We search for the strain along [100] under uniaxial stress that brings the band gap of Ba2TiSnO6 (Amm2) to 3.672 eV within 0.010 eV, using HSE06 in VASP. The crystal structures stem from an earlier PBEsol relaxation. Runs are available at 0, +0.8, +1.6 and +2.4 % and at no other setting.

We start at 0 % and obtain 3.816 eV. With the first run at an end setting already too high, the search continues in the one direction left open. It tries +0.8 % and obtains 3.743 eV. A straight line through the two latest points meets the target near +1.58 %. At +1.6 %, the closest available setting, we obtain 3.672 eV. This falls inside the tolerance, and no further run is needed.

The table that follows summarizes the runs above, ordered as we make them.

```
strain (%)  band gap (eV)
0                   3.816
0.8                 3.743
1.6                 3.672
```